At which biaxial strain in the (100) plane does the volume per atom of CaCdMo2O8 (I-4) reach 12.559 Å³, within 0.010 Å³? I answer this with PBEsol calculations in GPAW. Runs are available at -1, -0.5, 0, +0.5 and +1 % and at no other settings.

Starting at 0 %, I get 12.456 Å³. So far the result is too low. Because stretching a crystal usually gives it more volume, the next run used +1 %. It gives 12.586 Å³. With the target between the values at 0 % and +1 %, I choose +0.5 % next. The result is 12.521 Å³. Outcome: no suitable setting. +0.5 % and +1 % are neighbouring settings whose results enclose 12.559 Å³, but each misses the tolerance. Best of the two is +1 % (12.586 Å³). By linear interpolation the target would be met at about +0.79 %.